To find the pressure that brings the mean nearest-neighbour distance of TaNbP2 (P-6m2) to 2.4910 Å, within a tolerance of 0.0030 Å, a sequence of PET-OMAD-S calculations was run with UPET 0.3.1. Calculations are available only at 0, 4, 8 and 16 GPa, so the answer has to be drawn from these settings.

The first run, at 0 GPa, gives 2.5203 Å. The result so far was too high, and since pressure usually brings the atoms closer together, the next run used 8 GPa, which gave 2.4910 Å. The result is therefore close enough to the target, and the search concluded after two runs.